This section determines the biaxial strain in the (010) plane for which ZrHf2TiO8 (Cm) attains a volume per atom of 12.84 Å³, to within 0.03 Å³, using r2SCAN calculations in VASP 6.6.1. Only the settings -3, -2, -1 and 0 % are available for the runs.

Starting at 0 %, the calculation returns 13.38 Å³.

So far the value is too high. Since stretching a crystal usually gives it more volume, the next setting should lie on the side that corrects this, and -2 % was chosen. It gave 13.04 Å³.

The last two runs define a straight line that crosses the target at about -3.2 %. Of the available settings, -3 % is closest, and it yields 12.86 Å³.

This result lies close enough to the target, so no further runs are needed.